A maximum zone-centre phonon frequency without LO shift of 319.31 cm⁻¹, within 20.00 cm⁻¹, is the target for a search among 8 crystals of space group R3. The calculations use PET-MAD-S 1.6 in UPET, one candidate after another.

For each candidate, the mean atomic mass is already available:

```
candidate,mean atomic mass (u)
Li2ZrWO6,38
TaWMoN3,84
InB2P3,38
Pd4SiSn3,101
Ta3V3GaGe,105
Ga3Pd4Si,83
Ru4SiSn3,99
Ge7Te6Se,97
```

The search is guided by a trend seen in earlier results for crystals of space group R3: where the mean atomic mass is higher, the maximum zone-centre phonon frequency without LO shift is mostly lower.

The search starts with TaWMoN3, which gives 503.97 cm⁻¹. The value is too high. With a higher mean atomic mass of 105 u, Ta3V3GaGe is next and gives 293.37 cm⁻¹. Drawing a straight line through the last two results gives a mean atomic mass of about 102 u. Pd4SiSn3, with 101 u, lies nearest and yields 323.10 cm⁻¹. This crystal meets the target of 319.31 cm⁻¹ within the tolerance and is the one that was looked for.